### Search over strain along [001] under uniaxial stress for a target minimum direct gap of KLaTi2O6 (Amm2)

Target: a minimum direct gap of 2.65 eV (tolerance 0.02 eV) for KLaTi2O6 (Amm2), to be reached by adjusting the strain along [001] under uniaxial stress. Method PBE, code GPAW 26.7.0. The choice of setting is restricted to -2, -1, 0, +1 and +2 %.

A first calculation at 0 % yields 2.45 eV. Since one run cannot show the direction, and the value is below the target, the next run is at +1 %. It yields 2.60 eV.

Still short of the target in the same direction, so the next run is at +2 %. It gives 2.68 eV. +1 % and +2 % are adjacent and their results straddle 2.65 eV. Neither is close enough. +2 % gives the smaller deviation, with 2.68 eV. On a straight line, 2.65 eV would be reached at about +1.6 %.

For reference, the runs described so far, in the order they were made:

```
strain (%)  minimum direct gap (eV)
0                              2.45
1                              2.60
2                              2.68
```